The task is to find which of 15 crystals that contain lead has a formation energy of −0.98 eV/atom, to within 0.10 eV/atom. Calculations with r2SCAN in VASP give the formation energy of one candidate at a time.

Previous calculations fix the volume per atom of every candidate. The table below gathers these results.

```json
[
  {"candidate": "SrNb2PbO6", "structure": "I-42m", "volume per atom (Å³)": 13.22},
  {"candidate": "WPbO4", "structure": "P2_13", "volume per atom (Å³)": 16.76},
  {"candidate": "Hg3PbTe4", "structure": "P-43m", "volume per atom (Å³)": 38.71},
  {"candidate": "ZrPbSe3", "structure": "P6_3/mmc", "volume per atom (Å³)": 27.52},
  {"candidate": "Sr2TiPbO6", "structure": "P4/mmm", "volume per atom (Å³)": 13.60},
  {"candidate": "Pb2Sb2Te3S2", "structure": "Cm", "volume per atom (Å³)": 33.89},
  {"candidate": "Ga2Pb", "structure": "CdI2 type", "volume per atom (Å³)": 23.65},
  {"candidate": "CaMg4PbS6O24", "structure": "P-3", "volume per atom (Å³)": 12.56},
  {"candidate": "NaPb3", "structure": "Cu3Au type", "volume per atom (Å³)": 29.15},
  {"candidate": "GeSnPb2", "structure": "P-4m2", "volume per atom (Å³)": 35.25},
  {"candidate": "Pb8TeSe7", "structure": "C2/m", "volume per atom (Å³)": 30.12},
  {"candidate": "GeSn3Pb3", "structure": "Cm", "volume per atom (Å³)": 36.07},
  {"candidate": "ZnPb2Te2Se", "structure": "I4mm", "volume per atom (Å³)": 29.67},
  {"candidate": "SnPb3Te4", "structure": "C2/m", "volume per atom (Å³)": 34.26},
  {"candidate": "Si3Sn2Pb3", "structure": "Pm", "volume per atom (Å³)": 30.71}
]
```

The choice follows a trend from earlier results for crystals that contain lead: those with a larger volume per atom mostly have a higher formation energy. The search starts with Pb2Sb2Te3S2, whose formation energy comes out at −0.28 eV/atom. Too high, so we pick a crystal with a smaller volume per atom. The choice is ZrPbSe3, at 27.52 Å³, which gives −0.92 eV/atom. This meets the target of −0.98 eV/atom, so this crystal is the one sought.